## Adjusting share of Ge replaced by Si to reach a chosen lattice parameter a in Ge (diamond)

Goal: a lattice parameter a of 5.5222 Å (within 0.0100 Å) for Ge (diamond), to be reached by adjusting the share of Ge replaced by Si. All runs used MACE-MPA-0 in MACE. Only the settings 0, 37.5, 62.5, 75 and 100 % were available for runs.

Started at 100 %. Result: 5.4674 Å. The first run had used a setting at one end of the range, and its result was too low. Only settings on one side were left, so 75 % came next. It gave 5.5238 Å. The search ended here, since the result was inside the tolerance. Total: two runs.